Which pressure brings the volume per atom of MnFeNiPt (Cmmm) to 11.925 Å³? We accept anything within 0.010 Å³. To find out, we run PET-OMat-S in UPET 0.3.1. Nothing between the listed points is computed. The available settings are 0, 1.5, 3 and 4.5 GPa.

The first run is at 0 GPa. It gives 12.120 Å³. Right now we are too high. From physics, pressure lowers the volume per atom. So the next run should use 3 GPa. That run gives 11.985 Å³. The last two runs define a straight line. That line reaches the target around 4.3 GPa. So we go to 4.5 GPa, which gives 11.921 Å³. That is close enough to the target. The search took three runs.